## Search of crystals of space group P4/mmm for a wanted density of states near the Fermi level

The question is which of 11 crystals of space group P4/mmm has a density of states near the Fermi level of 0.74 states/eV per atom, within 0.02 states/eV per atom. The density of states near the Fermi level is calculated with PBE in Quantum ESPRESSO, one candidate at a time.

The table lists the known mean atomic mass for each candidate.

| candidate | mean atomic mass (u) |
|---|---|
| TiTaCo2 | 86.7 |
| AgSbSe2 | 96.9 |
| TiCdSO2 | 44.9 |
| BaSrTa2O6 | 68.3 |
| Al2CoAg | 55.2 |
| ScAlIn2O6 | 39.8 |
| PtW | 189.5 |
| TiPdSi2 | 52.6 |
| Ca2VMnO6 | 28.2 |
| BaSrTi2S6 | 51.3 |
| BaNb2PbO6 | 62.6 |

For crystals of space group P4/mmm, earlier results suggest that a higher mean atomic mass usually comes with a higher density of states near the Fermi level, so the choice follows that trend. The first candidate is TiCdSO2, and its density of states near the Fermi level comes out as 0.14 states/eV per atom. That is too low, so a crystal with a higher mean atomic mass comes next: PtW, whose mean atomic mass is 189.5 u. It gives 0.73 states/eV per atom. This crystal matches 0.74 states/eV per atom within tolerance, which ends the search.